At which biaxial strain in the (111) plane does the band gap of CaF2 (fluorite) reach 7.15 eV, within 0.01 eV? PBEsol calculations in VASP 6.6.1 are used to find out. Runs are available only at -1, 0, +1 and +2 %.

At +2 %, the starting point, the result is 7.09 eV. The starting run, at the edge of the range, returned a value below the target. This leaves settings on a single side. The run with 0 % follows and yields 7.20 eV.

The last two results, joined by a straight line, point to about +0.9 %. We run the nearest available setting, +1 %, and obtain 7.15 eV. The value falls inside the tolerance, and the search ends here.